At which share of Sn replaced by Bi does the lattice parameter a of SnSe (rock salt) reach 5.9427 Å, within 0.0020 Å? This section answers the question with PBEsol calculations in GPAW 26.7.0. You may choose only among 0, 6.25, 12.5 and 25 %, since no other settings can be run.

As a starting point, we take 12.5 %. The result is 5.9576 Å.

That is too high. To find out which way to move, a second run at 6.25 % is needed. It gives 5.9510 Å.

That step was in the right direction, but short of the target. A run further on, at 0 %, gives 5.9418 Å.

That is close enough to 5.9427 Å, and no further runs are needed.

For exactly 5.9427 Å, interpolation between the runs gives a setting of about 0.61 %.

For reference, the following table collects every run from this section in the order they were made.

| share replaced (%) | a (Å) |
|---|---|
| 12.5 | 5.9576 |
| 6.25 | 5.9510 |
| 0 | 5.9418 |